Using Tersoff in LAMMPS, we look for the biaxial strain in the (11-20) plane at which Si2Ge (P3m1) has a density of 3.497 g/cm³, give or take 0.006 g/cm³. Calculations are available only at the following settings: -2.4, -1.6, -0.8 and 0 %.

Our first setting is 0 %. The result is 3.420 g/cm³. The next run uses -1.6 %. It was chosen because the value so far is too low and because stretching a crystal usually lowers its density. The result is 3.500 g/cm³. The result is within the tolerance, which ends the search.